### Finding the pressure at which Si3Ge5 (P3m1) reaches a given change in volume per atom

We want to find the pressure that brings the change in volume per atom of Si3Ge5 (P3m1) to -1.30 %, with a tolerance of 0.09 %, using TPSS calculations in VASP 6.6.1. Runs are available only at 0.5, 1, 1.5 and 2 GPa, and no intermediate settings may be used.

The first run, at 2 GPa, gives -2.52 %. The first run sat at the very edge of the available settings, and its value came out too low. That leaves only one direction in which to move, so the next run uses 1.5 GPa. The result is -1.93 %. The straight line through the two latest runs meets the target at about 0.97 GPa. Taking the nearest available setting, 1 GPa, we find -1.31 %. This is within the tolerance of the target, so the search ends here.